## Locating a required formation energy among crystals that contain zinc

The question is which of 15 crystals that contain zinc reaches a formation energy of −0.569 eV/atom to within 0.070 eV/atom. Candidates are calculated one after another with PBE in VASP.

Earlier calculations give the following values of mean nearest-neighbour distance for the candidates.

| candidate | mean nearest-neighbour distance (Å) |
|---|---|
| ZnCdW2O8 (P2) | 1.906 |
| Cs2Zn3SeN2 (P6/mmm) | 2.494 |
| Zn2CuO3 (P6_3mc) | 1.980 |
| ZnCd5O6 (C2/m) | 2.301 |
| Zn3CdSe4 (Amm2) | 2.509 |
| Ba2Ca2Li3MgZn4 (Pm) | 3.032 |
| MgZnCd6Se5S3 (Cm) | 2.551 |
| Zn4Ge3SnO12 (Cm) | 1.839 |
| ZrNbZn2 (Amm2) | 2.664 |
| ZnS (R3m) | 2.357 |
| Mg4ZnO5 (C2/m) | 2.123 |
| Zn2CrFe (P4/mmm) | 2.613 |
| Zn6Se5S (C2/m) | 2.613 |
| Zn5Te3Se2 (I-4m2) | 2.578 |
| CaZnCdTe3 (P3m1) | 2.806 |

Among crystals that contain zinc, earlier calculations indicate that a larger mean nearest-neighbour distance usually goes with a higher formation energy, and the search is guided accordingly.

ZnCd5O6 is calculated first, giving a formation energy of −1.036 eV/atom. This is too low, so a crystal with a larger mean nearest-neighbour distance is taken next: Zn3CdSe4, with 2.509 Å. It gives −0.668 eV/atom. Linear estimate from the last two results: a mean nearest-neighbour distance of about 2.565 Å. The closest candidate left is Zn5Te3Se2, at 2.578 Å, which gives −0.541 eV/atom. The crystal sought has thus been found, and the search is complete.